One candidate at a time, PBEsol calculations in GPAW 26.7.0 give the ionisation energy of 12 films that contain arsenic, until one reaches 5.123 eV within 0.060 eV.

Earlier calculations give the mean nearest-neighbour distance of each candidate, listed below.

```
candidate	crystal structure	film	mean nearest-neighbour distance (Å)
Ga2In2SbAs3(010)	Cm	6.3 Å	2.535
Nb2AsP(010)	Imm2	3.4 Å	2.429
GaIn2SbAs2(100)	Imm2	6.5 Å	2.556
MgGeAs2(110)	I-42d	6.3 Å	2.448
Al5As3P2(010)	Cm	4.0 Å	2.339
LiBeAs(100)	P4/nmm	7.5 Å	2.347
GaAlAs2(110)	Pmn2_1	3.6 Å	2.437
Al3AsP2(11-20)	P3m1	5.9 Å	2.363
Ga3Sb2As(100)	Imm2	4.2 Å	2.490
BaSrZnAs2(11-20)	P3m1	4.4 Å	2.719
AlGa3SbAs3(010)	Cm	10.2 Å	2.473
BeGeAs2(11-20)	P3m1	3.8 Å	2.229
```

Among films that contain arsenic, a larger mean nearest-neighbour distance has mostly gone with a lower ionisation energy in earlier results. The search uses this as a guide.

The search begins with Al5As3P2(010), at 5.801 eV. Too high, so we move to a larger mean nearest-neighbour distance: MgGeAs2(110), with 2.448 Å, gives 5.121 eV. This lies within tolerance, so this crystal is the one sought.